### Selecting from films that contain sulfur by electron affinity

Among 9 films that contain sulfur, one with an electron affinity of 4.39 eV, within 0.09 eV, is sought. The electron affinity is obtained with PBE in VASP, one candidate per run. Earlier calculations provide the band gap of all candidates. They are collected in the table below.

<table>
<tr><th>candidate</th><th>crystal structure</th><th>film</th><th>band gap (eV)</th></tr>
<tr><td>SnS2(001)</td><td>Fd-3m</td><td>10.6 Å</td><td>0.891</td></tr>
<tr><td>NaBiS2(100)</td><td>Fdd2</td><td>8.1 Å</td><td>1.782</td></tr>
<tr><td>Cd2SeS(11-20)</td><td>R3m</td><td>4.3 Å</td><td>1.997</td></tr>
<tr><td>BiSI(010)</td><td>Pnma</td><td>4.2 Å</td><td>1.909</td></tr>
<tr><td>PdPtS2(100)</td><td>–</td><td>9 Å, S at the surface</td><td>0.165</td></tr>
<tr><td>ZnCdHgS3(11-20)</td><td>P3m1</td><td>6.1 Å</td><td>1.555</td></tr>
<tr><td>Ga2S3(11-20)</td><td>R-3c</td><td>12.4 Å</td><td>1.253</td></tr>
<tr><td>NaYS2(11-20)</td><td>R-3m</td><td>4.0 Å</td><td>3.122</td></tr>
<tr><td>ZnCd2SeS2(11-20)</td><td>P3m1</td><td>6.2 Å</td><td>1.752</td></tr>
</table>

The candidates are films that contain sulfur. For such films that contain sulfur, earlier results link a larger band gap with a smaller electron affinity in most cases. The choice relies on this link.

1. The first candidate is ZnCd2SeS2(11-20), with an electron affinity of 4.08 eV.
2. Since the value is below the target, a crystal with a smaller band gap is chosen next. This is ZnCdHgS3(11-20) (1.555 eV), which gives 4.30 eV.

The value falls inside the tolerance. This is the crystal the search was for.